**The uniaxial stress of TiCo6SiGe5 (P6mm) as a function of strain along [0001] under uniaxial stress, with a search for a target value**

Here I determine, with PBEsol calculations in VASP, the strain along [0001] under uniaxial stress at which TiCo6SiGe5 (P6mm) has a uniaxial stress of 5.02 GPa within 0.50 GPa. I can give results for -1.5, -0.75, +0.75 and +1.5 % only, since these are the settings at which runs are possible.

At -1.5 %, the first result is -5.51 GPa.

Because more stretching needs more tensile stress and the current value is too low, the next setting to try is +0.75 %. It gives 2.62 GPa.

The last two runs, joined by a straight line, point to about +1.41 %. I take +1.5 % as the nearest setting and obtain 5.18 GPa.

It meets the target of 5.02 GPa within the tolerance, so I made no further runs.